# Search over pressure for the target minimum direct gap of H7C11N (P2_1/c)

We looked for the pressure at which the minimum direct gap of H7C11N (P2_1/c) comes to 3.621 eV, allowing a tolerance of 0.010 eV. Each run used r2SCAN0 in VASP. Be aware that the structures were not relaxed with the same method. The relaxation was done earlier with HSE06+D3. Calculations are available only at the following settings: 0, 1, 2 and 4 GPa.

At 0 GPa, the starting point, the result is 3.696 eV.
The first run sat at one end of the available settings and its value came out too high. That leaves only the settings on one side, so the next run uses 2 GPa, which gives 3.554 eV.
A straight line through the last two runs reaches the target at about 1.1 GPa. The nearest available setting is 1 GPa, which gives 3.619 eV.
That is close enough to the target of 3.621 eV, and the search ends.